### Tuning the share of Se replaced by Te to reach a chosen lattice parameter a in Ga2SeS (single layer)

Here is the question. At which share of Se replaced by Te does the lattice parameter a of Ga2SeS (single layer) reach 3.856 Å, within 0.009 Å? We answer it with SevenNet-0 calculations in SevenNet 0.13.0. There are runs at 0, 25, 50, 75 and 100 %. Those are the only settings we can use.

At 100 %, the first run gives 3.916 Å. With the extreme setting yielding an excessive value in the first run, the remaining candidates all lie on a single side. The subsequent calculation at 75 % returns 3.857 Å. That is close enough to the target. The search took two runs.